## Screening crystals of space group R-3 for a target maximum zone-centre phonon frequency without LO shift

We want to find, among 9 crystals of space group R-3, one whose maximum zone-centre phonon frequency without LO shift is 223.99 cm⁻¹ to within 10.00 cm⁻¹. Each candidate is calculated in turn with PET-OMat-S in UPET.

Earlier calculations already give the volume per atom of each candidate, as listed in the table below.

| candidate | volume per atom (Å³) |
|---|---|
| La2MnCoO6 | 12.10 |
| Hf3CN | 14.36 |
| V6WN7 | 9.02 |
| Zr3CN | 14.98 |
| Ti3CN | 11.65 |
| Ba2Zr2Hf3O12 | 14.44 |
| FeAgC2O6 | 11.32 |
| Li2TaPO6 | 9.12 |
| MgHfSe3 | 24.32 |

The choice is guided by a pattern seen in earlier results for crystals of space group R-3: a larger volume per atom mostly comes with a lower maximum zone-centre phonon frequency without LO shift.

For FeAgC2O6, the first candidate, the calculation yields 1353.86 cm⁻¹. The target lies below this value. The next crystal should have a larger volume per atom, and MgHfSe3, at 24.32 Å³, is chosen. Its result is 228.11 cm⁻¹. The calculation for MgHfSe3 gives 228.11 cm⁻¹, which meets the target of 223.99 cm⁻¹. In total, two runs were needed.